# Identification of a crystal with a given electron affinity among films with (110) faces

One of 15 films with (110) faces is to be identified whose electron affinity comes to 4.354 eV, within 0.100 eV. The candidates are calculated in turn with PBE+D3(BJ) in CP2K. The crystal structures had previously been relaxed with PBEsol. For each candidate, the table below gives the band gap obtained in previous calculations.

| candidate | crystal structure | film | band gap (eV) |
|---|---|---|---|
| GaInP2(110) | Pmn2_1 | 3.6 Å | 0.365 |
| Mg2As2O7(110) | C2/m | 10.2 Å | 3.197 |
| GaP(110) | zinc blende | 17.3 Å | 1.049 |
| MgO(110) | rock salt | 10.4 Å | 2.032 |
| Ga2InAs3(110) | Cmc2_1 | 12.0 Å | 0.963 |
| MgSiN2(110) | I-42d | 8.1 Å | 2.513 |
| Ca2ZnN2(110) | I4/mmm | 10.0 Å | 0.982 |
| InN(110) | zinc blende | 10.6 Å | 0.448 |
| LiZnN(110) | half-Heusler | 6.9 Å | 0.549 |
| MgS(110) | rock salt | 5.5 Å | 0.504 |
| Rb4HCl3(110) | P4/mmm | 9.7 Å | 3.034 |
| LiAgTe(110) | half-Heusler | 6.9 Å | 0.837 |
| BAs(110) | zinc blende | 6.7 Å | 0.479 |
| GaCuSe2(110) | I-42d | 4.0 Å | 1.953 |
| BP(110) | zinc blende | 11.2 Å | 0.287 |

Among films with (110) faces, a larger band gap has mostly gone with a smaller electron affinity in earlier results, and the choice is made accordingly.

1. The first calculation, for GaP(110), yields an electron affinity of 4.248 eV.
2. The result falls short of the target. The next candidate is therefore Ga2InAs3(110), whose band gap is smaller at 0.963 eV. Its result is 3.994 eV.
3. The rule of thumb fails for Ga2InAs3(110), whose result moved away from the target. Factors other than the band gap evidently contribute, and further candidates are examined. Since the value is too low, the search moves to a smaller band gap and takes LiZnN(110) (0.549 eV), which yields 2.345 eV.
4. Contrary to expectation, the calculation for LiZnN(110) moves the result away from the target. The band gap is therefore not decisive by itself. The search is continued. Being below the target, the result points to a crystal with a smaller band gap. For BP(110), with 0.287 eV, the calculation gives 5.333 eV.
5. The last two results, connected by a straight line, point to a band gap of about 0.373 eV. The next candidate is therefore GaInP2(110), whose band gap of 0.365 eV is closest. Its result is 4.329 eV.

With this result the search among the crystals is complete, after five runs.